The search concerns 14 crystals that contain germanium, and the goal is a mean nearest-neighbour distance of 1.9443 Å, within 0.0200 Å. With PET-OMat-S+D3(BJ) in UPET 0.3.1, the candidates are calculated one at a time. For every candidate the mean atomic mass is known in advance. The values are given below.

| candidate | structure | mean atomic mass (u) |
|---|---|---|
| ZnGeP2 | I-42d | 50.0 |
| Hf4GeSnN8 | Pm | 72.7 |
| GeSn2N4 | Pm | 52.3 |
| SiGeO4 | Pmn2_1 | 27.5 |
| LiGeBS4 | I-4 | 31.2 |
| Zn2SiGeP4 | Pc | 44.4 |
| GeSnO4 | Pmn2_1 | 42.6 |
| Mg2HfGeO6 | R3 | 39.6 |
| LiGeBO4 | I-4 | 22.1 |
| HfGe2N4 | spinel | 54.3 |
| GeC | P6_3/mmc | 42.3 |
| WGeO5 | I4mm | 48.1 |
| SiGeO4 | P-42_1m | 27.5 |
| SiGeSn4C4 | I-4 | 62.4 |

In the search that follows, one guide is the trend seen earlier for crystals that contain germanium: where the mean atomic mass is higher, the mean nearest-neighbour distance is mostly larger as well.

The first candidate is GeC, whose mean nearest-neighbour distance comes out at 1.8613 Å. With the last value too low, WGeO5 is taken next, as its mean atomic mass (48.1 u) is higher. The calculation yields 1.8209 Å. The step to WGeO5 did not bring the value closer to the target, despite the rule of thumb. Evidently the mean atomic mass is not the only factor, and the search proceeds. Being too low, the value points to a higher mean atomic mass. Accordingly, HfGe2N4 (54.3 u) is calculated next, giving 2.0404 Å. The linear estimate from the last two results is a mean atomic mass of about 51.6 u. Closest to this among those left is GeSn2N4 at 52.3 u, giving 1.9477 Å. The crystal sought is therefore this one, found within the tolerance of the target after four runs.